Among 11 crystals of space group C2, the aim is one with a band gap of 2.16 eV, within 0.10 eV. Candidates are calculated one after another with r2SCAN+D3(BJ)-ATM in the unnamed code.

Previous calculations provide the formation energy for all candidates, as follows:

```
candidate     formation energy (eV/atom)
Ti3MoSi2C6                        -0.066
Ti3Br5ClF6                        -2.591
In2Cu2SeS3                        -0.653
ScAlIn2N4                         -0.786
As4S3O3                           -0.674
Mg2Cd2HgSe5                       -0.926
In2Au2SeS3                        -0.472
LuYCl6                            -2.651
W2MoSiGe5                          0.034
Ga4Cu2P2SeS3                      -0.636
In2Ag2SeS3                        -0.594
```

Earlier results for crystals of space group C2 point to a rule that holds for most of them: a higher formation energy goes with a smaller band gap. The candidates were picked on that basis.

The search begins with LuYCl6, whose band gap is 5.17 eV.

Above the target. ScAlIn2N4 has a higher formation energy, -0.786 eV/atom, and gives 2.22 eV.

So this crystal is the one that was wanted, and no further candidates need to be checked.